## Search among crystals that contain nickel for a given transverse speed of sound

Task: find, among 15 crystals that contain nickel, a crystal whose transverse speed of sound is 3.296 km/s (tolerance 0.070 km/s). Method: PET-OMat-S, program: UPET, one candidate per run.

The table gives the volume per atom of the candidates, taken from earlier calculations.

| candidate | structure | volume per atom (Å³) |
|---|---|---|
| Fe3NiPt2 | C2/m | 13.178 |
| Ni3Ge2 | P-6m2 | 13.164 |
| CoNi6IrSi4Ge4 | Pm | 13.169 |
| MnFe4Ni3Pd2 | P4mm | 12.345 |
| FeNi3 | Cu3Au type | 11.007 |
| NiPd3Si8 | Pm-3m | 15.583 |
| Zn4Ni | Im-3m | 17.016 |
| ScInNi2 | Heusler | 15.412 |
| CoNiW2Si8 | P2/m | 14.421 |
| MnFeCo3Ni3 | P-4m2 | 11.102 |
| Ni3Cu3Si2 | Pmm2 | 11.271 |
| NiPtMo | Imm2 | 13.914 |
| CoNi2IrSi8 | P4mm | 13.718 |
| NiPd2WSi2 | P3m1 | 13.706 |
| Li3Al2NiO6 | C2/m | 8.390 |

Earlier results for crystals that contain nickel show that those with a larger volume per atom mostly have a lower transverse speed of sound. This guides the choice of the next candidate.

For Fe3NiPt2, the first candidate, the calculated transverse speed of sound is 2.398 km/s. To raise the result, MnFeCo3Ni3 is taken next, with a smaller volume per atom of 11.102 Å³. It gives 3.065 km/s. A line through the last two points meets the target at a volume per atom of about 10.383 Å³. FeNi3, with 11.007 Å³, lies closest and yields 3.298 km/s. This is the crystal that was looked for. The search took three runs.